Runs at different values of the biaxial strain in the (0001) plane were performed with CHGNet 0.3.0+D3(BJ) in the chgnet package in order to bring the density of InSe (P-6m2) to 5.63 g/cm³, within 0.01 g/cm³. Only the settings -2, -1, 0, +1 and +2 % could be sampled in the runs.

The initial run is performed at 0 % and gives 5.53 g/cm³. The last value was found to be too low. This points to the side of -1 %, because stretching a crystal usually lowers its density, and a value of 5.58 g/cm³ was obtained with that setting. Assuming a linear dependence between the last two points, the target would be reached at about -2.0 %. At -2 %, the nearest setting available, 5.64 g/cm³ is obtained. This result meets the target within the tolerance. The search was accordingly concluded, three runs having been made in all.